There are 10 candidates, all of them crystals of space group R3c that contain oxygen. We want one with a minimum optical phonon frequency of 142 cm⁻¹, accurate to 4 cm⁻¹. The calculations use PET-OMAD-S, run in UPET 0.3.1.

The table lists the bulk modulus of each candidate. These values come from earlier calculations.

| candidate | bulk modulus (GPa) |
|---|---|
| AlGaO3 | 224.0 |
| AlInO3 | 173.8 |
| LiNbO3 | 110.7 |
| LiOsO3 | 156.8 |
| GaInO3 | 171.4 |
| ScAlO3 | 185.0 |
| AlBiO3 | 136.9 |
| NiBiO3 | 140.2 |
| LiTaO3 | 128.0 |
| ScGaO3 | 184.8 |

Among crystals of space group R3c that contain oxygen, a higher bulk modulus mostly goes with a higher minimum optical phonon frequency. This is known from earlier results. It helps us choose the next candidate.

1. The search begins with GaInO3, which gives 133 cm⁻¹.
2. This is too low. So we choose a crystal with a higher bulk modulus: AlInO3, with 173.8 GPa. It gives 140 cm⁻¹.

The result agrees with the target 142 cm⁻¹ within the tolerance. The search ends with this crystal after two runs.